We look for the biaxial strain in the (11-20) plane at which In3CoCu (P3m1) has a volume per atom of 19.402 Å³, within 0.030 Å³, and run PBE calculations in SIESTA 5.4.2 to find it. We pick the answer from -1, 0, +1 and +2 %, because those are the only settings we can run.

The first run, at 0 %, gives 19.006 Å³.
With the value too low, we turn to +1 %, because stretching a crystal usually gives it more volume. This run gives 19.208 Å³.
A straight line through the last two runs reaches the target at about +2.0 %. The nearest available setting is +2 %, which gives 19.417 Å³.
This lies within the tolerance, so the search stops here after three runs.